The question is at which strain along [0001] under uniaxial stress the mean nearest-neighbour distance of TiSi2C3 (P3m1) reaches 1.8885 Å, within 0.0010 Å. Calculations with PBEsol in VASP provide the answer. Only the settings -3, -2, -1 and 0 % can be examined, as the runs are restricted to these values.

The search begins at -1 %, where the value is 1.9037 Å.

It is known that stretching a crystal usually moves its atoms apart. As the result so far was too high, the search continued with -2 %, yielding 1.8959 Å.

A linear estimate based on the two most recent runs places the target near -2.9 %, so the next calculation is made at -3 %, the closest available setting. It yields 1.8887 Å.

This lies within the tolerance, and the search ended there.